### Matching a target effective hole mass within a set of crystals of space group I-42d

The target is an effective hole mass of 2.6 mₑ ± 0.1 mₑ. Among 11 crystals of space group I-42d, candidates are calculated one by one using PBEsol (CP2K).

Previously calculated band gaps for all candidates are as follows.

```
candidate  band gap (eV)
MgSiP2             1.466
LiGaSe2            1.942
Mg2SnO4            2.003
LiGaS2             2.863
AlAuS2             0.604
Mg2TiO4            4.111
NaGaS2             2.419
AgPN2              1.936
LiInTe2            1.330
LiGaTe2            1.558
ZnSiSb2            0.417
```

Candidates are ordered using a trend found earlier for crystals of space group I-42d, in which a larger band gap mostly goes with a larger effective hole mass.

The search starts with NaGaS2: 0.6 mₑ.

The result is too low. Next is a crystal with a larger band gap: Mg2TiO4, with 4.111 eV. It gives 2.5 mₑ.

As this result lies within tolerance of the target value, this crystal is the one sought.